Lattice parameter a of ScAlN2 (R3m) as a function of pressure

To locate the pressure that brings the lattice parameter a of ScAlN2 (R3m) to 3.1612 Å (tolerance 0.0050 Å), we carried out a series of PBEsol calculations with GPAW 26.7.0. Calculations are available only at the following settings: 0, 4, 8 and 16 GPa.

The search started at 0 GPa with a result of 3.2522 Å. It is known that pressure usually shortens the lattice parameters. As the value so far was too high, the search moved to 4 GPa, where the result was 3.2257 Å.

A straight line through the last two runs reaches the target at about 13.7 GPa. The nearest available setting, 16 GPa, gives 3.1579 Å. The result is within the tolerance, so no further runs were required.